The task here is to pick out, from 10 films with (110) faces, one with a surface energy of 0.62 J/m² to within 0.08 J/m². The surface energy is calculated one crystal after another, using PET-MAD-S 1.6+D3(BJ) in UPET.

From earlier calculations, the mean nearest-neighbour distance of each candidate is already known:

| candidate | crystal structure | film | mean nearest-neighbour distance (Å) |
|---|---|---|---|
| CdSnAs2(110) | I-42d | 4.3 Å | 2.554 |
| LaSO(110) | Cmce | 8.1 Å | 2.195 |
| AlAgTe2(110) | I-42d | 8.8 Å | 2.619 |
| Ga2AsP(110) | Pmc2_1 | 10.3 Å | 2.342 |
| Mg2Ge(110) | antifluorite | 6.7 Å | 2.704 |
| ZnTe(110) | zinc blende | 19.7 Å | 2.609 |
| CuI(110) | zinc blende | 6.3 Å | 2.532 |
| NbP(110) | I4_1md | 7.0 Å | 2.446 |
| Ba2CaMoO6(110) | Fm-3m | 6.0 Å | 2.094 |
| TiPtGe(110) | half-Heusler | 6.3 Å | 2.509 |

The choice leans on earlier results for films with (110) faces, where a larger mean nearest-neighbour distance has mostly meant a lower surface energy. I started with AlAgTe2(110), which gives a surface energy of 0.46 J/m². The result is below the target, so the next candidate should have a smaller mean nearest-neighbour distance. ZnTe(110) has 2.609 Å and comes out at 0.48 J/m². Too low. Going to a smaller mean nearest-neighbour distance, I picked CdSnAs2(110) (2.554 Å), which gives 0.62 J/m². Done. CdSnAs2(110) comes out at 0.62 J/m², within range of 0.62 J/m². That took three runs.